Runs with Tersoff in LAMMPS are used to pin down the biaxial strain in the (0001) plane at which the volume per atom of SiC (P6_3mc) equals 10.4 Å³, to within 0.1 Å³. The set-up allows -0.8, 0, +0.8 and +1.6 % only, so any answer has to come from one of these.

Starting at 0 %, the result is 10.1 Å³. +0.8 % was chosen next because stretching a crystal usually gives it more volume and the last value was too low. It comes out at 10.2 Å³. The change was in the right direction but too small, so +1.6 %, further along, is tried next. It gives 10.4 Å³. This meets the target of 10.4 Å³ to within the tolerance, and the search ends.